# Tuning the mean nearest-neighbour distance of Sn3Pb5Se8 (P2/m) by pressure

For Sn3Pb5Se8 (P2/m), the mean nearest-neighbour distance should reach 3.00 Å, give or take 0.01 Å. The setting varied is the pressure, and each run uses r2SCAN in VASP. Runs are available only at the following settings: 0, 1.5, 3 and 6 GPa.

Starting at 0 GPa, the calculation gives 3.03 Å. At this point the value is too high. We know that pressure usually brings the atoms closer together. Following that, the next choice is 1.5 GPa, and the result is 3.00 Å. This result is close enough to the target of 3.00 Å, and the search stops after two runs.